### The effective hole mass across crystals of space group C2/m: a search for a set value

The aim is to identify, among 11 crystals of space group C2/m, a crystal whose effective hole mass is 0.696 mₑ within 0.050 mₑ. Candidates are calculated sequentially with r2SCAN, using the unnamed plane-wave code.

The table below lists the band gap of each candidate, taken from earlier calculations.

| candidate | band gap (eV) |
|---|---|
| YSc8Ga2InN12 | 0.83 |
| SiGe2SnO8 | 2.76 |
| Tl2BiSbTe4 | 0.47 |
| Y3Sc2InN6 | 1.08 |
| AlGa2N3 | 1.51 |
| Y6ScAlN8 | 0.62 |
| Al2GaIn3N6 | 1.89 |
| Ba3MoO6 | 2.35 |
| ZrSiGe2O8 | 3.02 |
| Ti3Pb2O8 | 2.00 |
| Li3Ag5O4 | 1.11 |

Among crystals of space group C2/m, a larger band gap has in earlier results mostly gone with a larger effective hole mass, and the choice is made accordingly. The first candidate is ZrSiGe2O8, with a calculated effective hole mass of 1.629 mₑ. The result is too high. The next candidate therefore has a smaller band gap: AlGa2N3, at 1.51 eV, which gives 0.661 mₑ. The result agrees with the target of 0.696 mₑ within the tolerance, and this crystal is therefore the one that was sought.